### Tuning the Fermi velocity of CrMoC2 (R-3m) by biaxial strain in the (0001) plane

For CrMoC2 (R-3m), the question was at which biaxial strain in the (0001) plane its Fermi velocity would equal 3.585 ×10⁵ m/s, to within 0.020 ×10⁵ m/s. Runs with PBE in VASP 6.6.1 were made to answer it. Runs were possible at -2, -1, 0, +1 and +2 % and at no intermediate or further settings.

A first run was made at +1 % and gave 3.802 ×10⁵ m/s.

The value lay above the target, but one run did not indicate the direction of change. A second run at 0 % gave 3.719 ×10⁵ m/s.

Drawing a straight line through the last two results placed the target near -1.6 %. The closest setting available was -2 %, and it gave 3.421 ×10⁵ m/s.

A linear estimate from the last two runs put the target at about -0.9 %, so the next run was made at the nearest available setting, -1 %. It gave 3.595 ×10⁵ m/s.

Since this fell within the tolerance, the search stopped after four runs.